# Which of the crystals of space group R3m has the bulk modulus we want

Finding which of the 16 crystals of space group R3m has a bulk modulus of 135.52 GPa, within 6.00 GPa, meant calculating the candidates one after the other, which I did with MACE-MPA-0 in MACE. Each candidate's volume per atom was already available from earlier calculations, and the table below lists them.

| candidate | volume per atom (Å³) |
|---|---|
| Zn3CdSiSnO8 | 11.697 |
| Ti2NiPtGe2 | 16.692 |
| Co2Ni2IrSi10 | 13.636 |
| B7Sb3P4 | 14.621 |
| AlIn3SbP3 | 27.080 |
| FeNi2Pd | 12.555 |
| GaAuSe2 | 27.427 |
| SrNb3C6 | 12.729 |
| Mg3Zn4O7 | 12.330 |
| YTaNi2Sn2 | 19.618 |
| MgAlGaSe4 | 24.591 |
| MgZnTe2 | 32.221 |
| Li4GaAu2Pb | 16.983 |
| NbWSiC | 13.400 |
| AlInP2 | 23.552 |
| Al4Sb3As3P4 | 25.881 |

For crystals of space group R3m, earlier results show the volume per atom and bulk modulus mostly move in opposite directions: where the volume per atom is larger, the bulk modulus is mostly lower. That guided the choice. My first choice was SrNb3C6, and its bulk modulus turned out to be 157.77 GPa. That is too high, so next I took a crystal with a larger volume per atom: B7Sb3P4, whose volume per atom is 14.621 Å³. It gave 136.20 GPa. This is therefore the crystal the search was meant to find, reached after two runs.